Tl (Pm-3m): reaching a target pressure by varying the volume per atom

Target: a pressure of -0.7 GPa for Tl (Pm-3m), within 0.3 GPa. The volume per atom is varied. Runs use PBEsol in the unnamed code. Runs are available only at 28.467, 29.705, 30.005, 31.059, 32.18, 33.418 and 34.656 Å³.

First run: 28.467 Å³, giving 3.5 GPa.

The value so far is too high. Since a smaller volume means a higher pressure, the next setting is 29.705 Å³. It gives 1.6 GPa.

A straight line through the last two runs reaches the target at about 31.20 Å³. The nearest setting available is 31.059 Å³. It gives 0.0 GPa.

The last two runs, joined by a straight line, point to about 31.65 Å³. The closest available setting is 32.18 Å³, which gives -0.9 GPa.

This is within the tolerance. The search ends.